### Target minimum direct gap for PtSnS4 (P3m1), varying the biaxial strain in the (0001) plane

This search looks for the biaxial strain in the (0001) plane that brings the minimum direct gap of PtSnS4 (P3m1) to 1.40 eV, within 0.01 eV, using LDA in GPAW with local orbitals. Structures were relaxed beforehand with PBE+D3(BJ). The settings open to us are limited to -0.8, 0, +0.8 and +1.6 %.

A first calculation at 0 % yields 1.35 eV. The result lies below the target, so a second run at -0.8 % is needed to find the direction. It gives 1.40 eV. This is within the tolerance, so the search ends.